Our target is a formation energy of -1.00 eV/atom, within 0.07 eV/atom, among 10 crystals that contain zinc. Candidates are calculated one at a time with PBEsol in VASP 6.6.1.

The mean nearest-neighbour distance of each candidate is known from earlier calculations and is listed below.

| candidate | mean nearest-neighbour distance (Å) |
|---|---|
| Zn2Hg4Te3S3 (Pm) | 2.53 |
| ZnBe2CdO4 (Pm) | 1.75 |
| Zn3CdTeSeS2 (Cm) | 2.41 |
| Mg3Zn3Se4O2 (R32) | 2.28 |
| Na2ZnPt (P4/mmm) | 2.50 |
| ZnCd3Te2S2 (Cmm2) | 2.51 |
| ZnAg2SiS4 (Pmn2_1) | 2.24 |
| MgZn3S4 (Pmn2_1) | 2.33 |
| Mg3MnZnCdO6 (Cm) | 1.99 |
| MgZnO2 (Ima2) | 1.97 |

For crystals that contain zinc, earlier results indicate that the formation energy is mostly higher where the mean nearest-neighbour distance is larger. We rely on this when choosing candidates.

The search starts with Zn2Hg4Te3S3, which gives -0.25 eV/atom. The result exceeds the target, which points to a smaller mean nearest-neighbour distance. We therefore take Mg3Zn3Se4O2 (2.28 Å) and obtain -0.94 eV/atom. This meets the target of -1.00 eV/atom within the tolerance, so the search ends with this crystal.